# Screening crystals of space group Pm that contain sulfur for a given effective hole mass

Among 13 crystals of space group Pm that contain sulfur, one with an effective hole mass of 0.286 mₑ within 0.020 mₑ is sought. Each candidate is calculated separately using PBE in CP2K.

The following table gives the band gap of every candidate. These values come from earlier calculations.

| candidate | band gap (eV) |
|---|---|
| Mg3Zn4CdS8 | 2.2 |
| MgZnCd2TeS3 | 1.1 |
| Cd8Te3Se2S3 | 0.3 |
| K2Y2S3O | 2.4 |
| Ba5Sr3Zn4S12 | 2.2 |
| Zn4TeSeS2 | 0.8 |
| Ba7SrZn4S12 | 2.2 |
| Cd4SeS3 | 0.8 |
| BaSr7Zn4S12 | 2.4 |
| Zn2Cd2Se3S | 0.8 |
| Pb2TeS | 0.5 |
| Y2Tl2S3O | 1.4 |
| Li2Al2Se3S | 1.0 |

For crystals of space group Pm that contain sulfur, earlier results indicate that the effective hole mass is mostly larger when the band gap is larger. This rule guided the next choice.

1. Starting with Y2Tl2S3O, the calculated effective hole mass is 0.442 mₑ.
2. The value is above the target, and Zn4TeSeS2, with a smaller band gap of 0.8 eV, is tried next. It gives 0.300 mₑ.

This is the crystal being searched for, and the search ends after two runs.